**The volume per atom of crystals of space group I-4m2 and the search for a target value**

Among 13 crystals of space group I-4m2, we search for one with a volume per atom of 14.518 Å³ within 0.700 Å³, calculating each candidate separately with PET-OMat-S in UPET 0.3.1.

The candidates and their known mean atomic masses are listed in the table.

| candidate | mean atomic mass (u) |
|---|---|
| Al2InSb2As | 81.20 |
| Zn2HgTe2Se | 110.92 |
| Ti3NiPt2Ge3 | 90.04 |
| Ta3NbSi4C8 | 52.76 |
| MgCd4S5 | 63.42 |
| In5Sb3N2 | 96.74 |
| VMnC | 39.30 |
| ScGaIn2N4 | 50.04 |
| Al3BiSb2 | 88.91 |
| Si5Ge2C3 | 32.17 |
| Ge2SnPb2C | 115.06 |
| Ga3SbAs2 | 80.13 |
| In2BAsP2 | 62.89 |

For crystals of space group I-4m2, earlier results show that a higher mean atomic mass mostly goes with a larger volume per atom, and the choice of candidates followed this trend.

We start with Al3BiSb2, which gives a volume per atom of 31.279 Å³. The value lies above the target. The next candidate, Si5Ge2C3, has a lower mean atomic mass of 32.17 u and gives 14.134 Å³. This crystal meets the target within the tolerance, which ended the search after two runs.